Target: a density of states near the Fermi level of 0.401 states/eV per atom, within 0.030 states/eV per atom. Candidates: 10 crystals that contain tungsten. Each is calculated in turn with RPBE in SIESTA 5.4.2. All geometries come from an earlier relaxation with PBE.

The table lists the known mean atomic mass for each candidate.

```json
[
  {"candidate": "TaWMo", "structure": "Fmm2", "mean atomic mass (u)": 154},
  {"candidate": "La2WMoN6", "structure": "Pmm2", "mean atomic mass (u)": 64},
  {"candidate": "NiAgW2", "structure": "Pmmm", "mean atomic mass (u)": 134},
  {"candidate": "ZnPdW6", "structure": "P4/mmm", "mean atomic mass (u)": 159},
  {"candidate": "Ca2WN2", "structure": "C2/m", "mean atomic mass (u)": 58},
  {"candidate": "NiIrW2", "structure": "Pmmm", "mean atomic mass (u)": 155},
  {"candidate": "NiPtW2", "structure": "Pmmm", "mean atomic mass (u)": 155},
  {"candidate": "Ru6WMo", "structure": "P-6m2", "mean atomic mass (u)": 111},
  {"candidate": "WO2", "structure": "rutile", "mean atomic mass (u)": 72},
  {"candidate": "VWO4", "structure": "Cmmm", "mean atomic mass (u)": 50}
]
```

For crystals that contain tungsten, earlier results link a higher mean atomic mass to a higher density of states near the Fermi level in most cases, which helps pick the next candidate.

ZnPdW6 comes first. Its density of states near the Fermi level is 0.592 states/eV per atom. The last result is too high. A lower mean atomic mass points to NiAgW2 (134 u), which gives 1.060 states/eV per atom. The result of NiAgW2 is further from the target, not closer. So more than the mean atomic mass is at work. The search goes on. Since the value is too high, VWO4 is tried next for its lower mean atomic mass of 50 u. It gives 0.405 states/eV per atom. VWO4 meets the target with 0.405 states/eV per atom, after three runs.